The question: at which strain along [0001] under uniaxial stress does the transverse strain of HfS2 (CdI2 type) reach 0.14 %, within 0.04 %? Calculations with CHGNet 0.3.0+D3(BJ) in the chgnet package answer it. Runs are available only at -2, -1, +1 and +2 %.

We begin at +2 %. The result is −0.49 %.

At this point the value is too low. A known fact helps here: a crystal that is stretched in one direction usually shrinks across it. It points the search toward +1 %. The value for +1 % is −0.37 %.

The direction was correct. The step was too short. At −2 %, further along, the value is 0.32 %.

The last two runs define a straight line. That line hits the target at roughly −1.2 %. The run at −1 %, the nearest setting, gives 0.15 %.

That result is close enough to the target of 0.14 %. The search stops here.